We require a crystal, from 12 crystals that contain zinc, whose effective hole mass is 0.35 mₑ (tolerance 0.01 mₑ). Each candidate is calculated in turn with VASP at the HSE06 level. Previous calculations provide the minimum direct gap for each candidate, as follows.

| candidate | structure | minimum direct gap (eV) |
|---|---|---|
| Zn2SeS | P-4m2 | 2.691 |
| ZnSiAs2 | I-42d | 1.819 |
| ZnSnAsP | I2_12_12_1 | 1.179 |
| CsZnSb | P-6m2 | 1.147 |
| ZnSiSbP | I2_12_12_1 | 1.110 |
| ZnS | zinc blende | 3.303 |
| ZnTe | wurtzite | 2.194 |
| ZnSe | zinc blende | 2.366 |
| MgZn2P2 | P-3m1 | 2.062 |
| Mg2ZnCdTe4 | Cm | 2.290 |
| ZnGeN2 | R-3m | 2.456 |
| ZnBeTe2 | Pmc2_1 | 2.716 |

For crystals that contain zinc, previous results indicate that the effective hole mass is mostly larger where the minimum direct gap is larger. The choice of the next candidate follows this trend.

We began with ZnS, which gives 0.40 mₑ. The value exceeds the target. We therefore moved to ZnBeTe2, whose minimum direct gap is smaller at 2.716 eV, and obtained 0.35 mₑ. This is the crystal sought, and the search ends after two runs.